This search goes through 15 crystals of space group P-3m1 that contain oxygen one at a time, calculating the density of states near the Fermi level with PBE in GPAW, until one reaches 0.576 states/eV per atom within 0.010 states/eV per atom.

For all candidates the mean atomic mass is already available:

```
candidate  mean atomic mass (u)
Au2SnPbO4                 97.98
HfZnCu2O4                 54.37
Ba2MnCrO6                 47.76
Nb4BPO2                   55.68
HfTa2O6                   70.71
SrNbAl2O6                 33.05
Au2PtSnO4                 96.47
ZnCu2SnO4                 46.90
HfV2O6                    41.82
ScNiAu2O4                 70.20
Zr2NbO6                   41.26
ScFeAu2O4                 69.84
Ta2NbO6                   61.20
ScMnAu2O4                 69.73
ZnCu2SiO4                 35.57
```

Among earlier results for crystals of space group P-3m1 that contain oxygen, those with a higher mean atomic mass mostly have a lower density of states near the Fermi level, which guides the choice here. Starting with Au2PtSnO4, we obtain 0.327 states/eV per atom. The value is too low, so the next candidate, Nb4BPO2, has a lower mean atomic mass (55.68 u). It yields 0.503 states/eV per atom. A straight line through the last two results puts the target at a mean atomic mass of about 38.76 u. Of those left, Zr2NbO6 comes nearest (41.26 u), and it gives 0.664 states/eV per atom. The last two results, taken on a straight line, point to a mean atomic mass near 49.14 u. Next is Ba2MnCrO6, closest at 47.76 u. It gives 0.455 states/eV per atom. From the last two runs, a linear estimate points to a mean atomic mass of about 44.00 u. HfV2O6, with 41.82 u, is closest among the rest and yields 0.571 states/eV per atom. This meets the target of 0.576 states/eV per atom, so it is the crystal in question.